Among 16 crystals that contain lanthanum, we look for one whose density is 5.155 g/cm³, to within 0.200 g/cm³. Each candidate is calculated in turn with MACE-MPA-0, using MACE.

The table below gives the mean atomic mass of each candidate, which is known beforehand.

```
candidate	structure	mean atomic mass (u)
KLaZr2O6	P4/mmm	45.6
LaSc3B	Pm-3m	56.9
LaYNb2O8	P2	45.1
LaOs2Si2	I4/mmm	115.1
La2NiO4	I4/mmm	57.2
LaRu2	P6/mmm	113.7
LaCoO3	R-3c	49.2
LaScAl2O6	P4/mmm	33.4
La2Y2Al2O9	P3m1	43.6
Sr2LaNbO6	Pmm2	50.3
Ba2La2CuO6	I4/mmm	64.7
La2YTi3O9	P-3m1	43.6
LaAl2FeO6	R32	34.5
NaCa2LaTi4O12	P-42m	31.3
LaFeNi4	P-6m2	71.6
Li3LaMn2	P6/mmm	44.9
```

Earlier results for crystals that contain lanthanum show that those with a higher mean atomic mass mostly have a higher density. This guides the choice of the next candidate. For La2NiO4, the first candidate, the calculation gives a density of 6.997 g/cm³. This is too high, so the next candidate should have a lower mean atomic mass: NaCa2LaTi4O12, with a mean atomic mass of 31.3 u. It gives 4.453 g/cm³. A straight line through the last two results puts the target at a mean atomic mass of about 38.4 u. Of the remaining candidates, LaAl2FeO6 comes nearest, at 34.5 u, and it gives 5.452 g/cm³. Too high. Following the rule of thumb, we choose LaScAl2O6, whose mean atomic mass of 33.4 u is lower, and find 5.346 g/cm³. Since the result is within the tolerance, the search has found its crystal.